Using SevenNet with SevenNet-l3i5, I went through 9 crystals of space group R3 that contain oxygen one at a time to find one with an elastic constant C11 of 299 GPa, within 4 GPa. Earlier calculations give the volume per atom of every candidate, listed below.

| candidate | volume per atom (Å³) |
|---|---|
| MgIn2GeO6 | 11.510 |
| AlIn3O6 | 11.952 |
| ZrTiZn2O6 | 11.428 |
| HfTiInCuO6 | 12.177 |
| ZnCuSi2O6 | 9.216 |
| ScAl3O6 | 9.460 |
| Fe2BiSbO6 | 12.271 |
| CaSc2TiO6 | 12.165 |
| Sc2AlBiO6 | 11.892 |

For crystals of space group R3 that contain oxygen, previous results show the elastic constant C11 is mostly lower where the volume per atom is larger. We use this to pick the next candidate.

1. The first run is for HfTiInCuO6: 250 GPa.
2. Too low. Going to a smaller volume per atom, I picked ZrTiZn2O6 (11.428 Å³), which gives 257 GPa.
3. The result is below the target, so the next candidate should have a smaller volume per atom. ScAl3O6 has 9.460 Å³ and comes out at 386 GPa.

Nothing found after three runs. The goal was 299 GPa, and the results point to a volume per atom somewhere between 9.460 Å³ and 11.428 Å³. No candidate left to try sits in that range. The nearest value came from ZrTiZn2O6, with 257 GPa.